At which shear strain between [001] and [100] does the band gap of Al3AsP2 (Pmm2) reach 1.51 eV, within 0.01 eV? Runs with r2SCAN in GPAW 26.7.0 answer this. The crystal structures were relaxed beforehand with PBE. The available settings are 0, +1.2, +2.4 and +3.6 %. No other setting can be run.

The first run, at 0 %, gives 1.63 eV. The search began at the limit of the available settings, and the result there was too high. With only one direction left open, the next run took +1.2 % and returned 1.62 eV.

Still short of the target in the right direction, the search continues at +3.6 %. It gives 1.51 eV. That result is within the tolerance, and the search stops after three runs.

Taken together, the runs form the sequence shown in the table below, from first to last.

```json
[
  {"strain (%)": 0, "band gap (eV)": 1.63},
  {"strain (%)": 1.2, "band gap (eV)": 1.62},
  {"strain (%)": 3.6, "band gap (eV)": 1.51}
]
```